Searching among crystals that contain manganese for a given Fermi velocity

We are given 11 crystals that contain manganese and wish to find one whose Fermi velocity lies within 0.1 ×10⁵ m/s of 6.2 ×10⁵ m/s. The Fermi velocity is computed for a single candidate at a time, with revTPSS in VASP. It should be borne in mind that the atomic positions and cell shapes come from a prior relaxation with PBEsol.

The mean atomic mass of each candidate is already known and is given in the table below.

```
candidate  structure  mean atomic mass (u)
MnAs       NiAs type                    65
MnNiPdGe       F-43m                    73
MnNi2Sn      Heusler                    73
MnFe2Co       P4/mmm                    56
MnInNiAu       F-43m                   106
MnInNiIr       F-43m                   105
MnFeCoNi        Pmmm                    57
MnSb       NiAs type                    88
MnNiRhGe       F-43m                    72
MnCdCoSi        P4mm                    64
MnInNiPt       F-43m                   106
```

Previous results for crystals that contain manganese suggest that a higher mean atomic mass generally accompanies a higher Fermi velocity. The choice of candidate is guided by this.

1. Starting with MnFeCoNi, the calculation gives 2.8 ×10⁵ m/s.
2. That is too low, so we turn to a crystal with a higher mean atomic mass: MnInNiAu, whose mean atomic mass is 106 u. It gives 6.2 ×10⁵ m/s.

This crystal is therefore the one we wanted, found after two runs.